## Crystals of space group P-6m2 that contain phosphorus: screening for a target elastic constant C33

Which of 15 crystals of space group P-6m2 that contain phosphorus has an elastic constant C33 of 429.5 GPa, within 10.0 GPa? We calculate the elastic constant C33 one candidate at a time with MACE-MPA-0 in MACE.

The candidates and their mean nearest-neighbour distances, known from earlier calculations, appear in the table.

```
candidate  mean nearest-neighbour distance (Å)
Ni2GeP                                  2.3788
AlSb2P3                                 2.5140
Sc2InP3                                 2.6768
Ca3BiAs2P                               2.7984
TaNbP2                                  2.5155
Mg2PCl                                  2.5807
Y4P2Se3                                 2.8274
InSb2P3                                 2.6720
Mg3BiAs2P                               2.6116
Nb2P3                                   2.3475
CaPbP                                   3.0118
GaSb2P3                                 2.5344
La2CuP2Se                               2.5710
Zn3BiAs2P                               2.5170
TaV2MoP4                                2.4120
```

Among crystals of space group P-6m2 that contain phosphorus, a larger mean nearest-neighbour distance mostly goes with a lower elastic constant C33, according to earlier results. The search uses this to pick candidates.

For Mg3BiAs2P, the first candidate, we get 107.6 GPa.

We are below the target and move to a smaller mean nearest-neighbour distance: Nb2P3, at 2.3475 Å, yields 446.7 GPa.

A linear estimate from the last two results suggests a mean nearest-neighbour distance of roughly 2.3609 Å. The closest remaining candidate is Ni2GeP, with 2.3788 Å, whose calculation yielded 214.5 GPa.

The search ends without a match. The results so far and the rule that guides the search place the wanted crystal at a mean nearest-neighbour distance between 2.3475 Å and 2.3788 Å, but none of the untried candidates falls in that range. The closest result is that of Nb2P3, at 446.7 GPa.